# Finding the biaxial strain in the (0001) plane at which NbVCN (P3m1) reaches a target mean nearest-neighbour distance

For NbVCN (P3m1), the biaxial strain in the (0001) plane is varied until the mean nearest-neighbour distance comes to 2.1548 Å, within 0.0030 Å. The calculations use PET-OMat-S in UPET. The choice of setting is restricted to -3, -1.5, 0, +1.5 and +3 %.

The first run, at +1.5 %, gives 2.1399 Å. The search moves to +3 %, because the value is too low and stretching a crystal usually moves its atoms apart. At +3 % the result is 2.1541 Å. This matches the target within tolerance. Two runs in total.